PBE+D3 calculations in GPAW 26.7.0 are used to identify, among 14 films with (110) faces, a crystal whose electron affinity equals 3.8 eV within 0.1 eV. One candidate is calculated at a time. The geometries used here were obtained from an earlier relaxation with PBEsol. The band gap of each candidate, as known from earlier calculations, is listed in the following table.

\begin{tabular}{lrrr}
\hline
candidate & crystal structure & film & band gap (eV) \\
\hline
InCuSe2(110) & I-42d & 8.2 Å & 0.68 \\
HgS(110) & zinc blende & 18.7 Å & 0.28 \\
ZnCl2(110) & I-42d & 9.7 Å & 3.80 \\
SnC(110) & zinc blende & 3.6 Å, H-capped & 2.96 \\
ZnSnP2(110) & I-42d & 7.9 Å & 0.68 \\
ZnSnSbAs(110) & – & 9 Å, As at the surface & 0.31 \\
Si2N2O(110) & Cmc2\_1 & 9.4 Å & 3.67 \\
MgCdSe2(110) & I-42d & 12.7 Å & 1.95 \\
ZnSe(110) & – & 12 Å, Se at the surface & 1.83 \\
Zn3TeSe2(110) & – & 12 Å, Te at the surface & 1.50 \\
Ga2AsP(110) & I-42d & 5.9 Å & 0.28 \\
InAs(110) & zinc blende & 6.4 Å & 0.40 \\
MgO(110) & rock salt & 17.9 Å & 2.20 \\
Cd2SeS(110) & P4/mmm & 5.5 Å & 0.78 \\
\hline
\end{tabular}

In previous results for films with (110) faces, the band gap and the electron affinity tend to move in opposite directions, so a larger band gap is taken to indicate a smaller electron affinity when candidates are selected.

SnC(110) is calculated first and gives 2.0 eV.

As the result is too low, InAs(110) is calculated next, its band gap of 0.40 eV being smaller. It yields 4.5 eV.

The target is estimated at a band gap of about 1.12 eV by a straight line through the last two points, and Cd2SeS(110), with 0.78 eV, is the closest remaining choice. It gives 4.6 eV.

Contrary to expectation, the result for Cd2SeS(110) departs further from the target. The band gap thus provides only a partial guide, and the search goes on. A larger band gap is sought next because the value is too high, and ZnSe(110), with a band gap of 1.83 eV, gives 3.8 eV.

The target of 3.8 eV is thus met by this crystal, and no further candidates were examined.